Among 12 crystals that contain gallium, we look for a band gap of 2.042 eV within 0.200 eV, computing each candidate with optB88-vdW in Quantum ESPRESSO. A relaxation with PBEsol precedes these calculations and fixes the structures. Each candidate comes with a known mean atomic mass, as listed here:

```
candidate    structure  mean atomic mass (u)
YGaInSb3          C2/m                106.45
Ti12GaIn2Sn      P-6m2                 62.03
YAlGa2N4         P-42m                 38.92
Sc2GaN3          P-3m1                 33.61
GaN           wurtzite                 41.87
AlGa2In5P8          Pm                 61.77
Ga3AlN4          P-43m                 36.52
GaIn3As4          Pmm2                 89.23
Sc3GaO6             R3                 30.06
GaSb          wurtzite                 95.74
BaHfGa2O6        I-42m                 55.13
Al3GaO6             R3                 24.67
```

Among crystals that contain gallium, a higher mean atomic mass has mostly gone together with a smaller band gap in earlier results, and the search makes use of this.

We begin with YGaInSb3 and find 0.000 eV. Too low. Next comes Ti12GaIn2Sn, with a lower mean atomic mass of 62.03 u. We obtain 0.000 eV. Since the result is too low, we go to a lower mean atomic mass: Sc3GaO6, at 30.06 u, gives 4.370 eV. A straight line through the two latest results points to a mean atomic mass near 47.09 u. Of the candidates left, GaN (41.87 u) fits best. It gives 1.943 eV. That is within the tolerance, so the search has found its crystal.